At which biaxial strain in its plane does the film height of GeSnBi4Te8 (single layer) come to 11.10 Å, within 0.02 Å? This is answered with SevenNet-l3i5 in SevenNet 0.13.0. Values can be obtained at 0, +1.2, +2.4 and +3.6 %, but not in between.

At 0 %, the first run gives 11.24 Å. Too high a result at the end of the range leaves only one direction open. The first run gave such a result. The next run therefore uses +1.2 %. It yields 11.09 Å.

This is within the tolerance. The search ends here. Interpolating between the runs gives about +1.12 % for exactly 11.10 Å.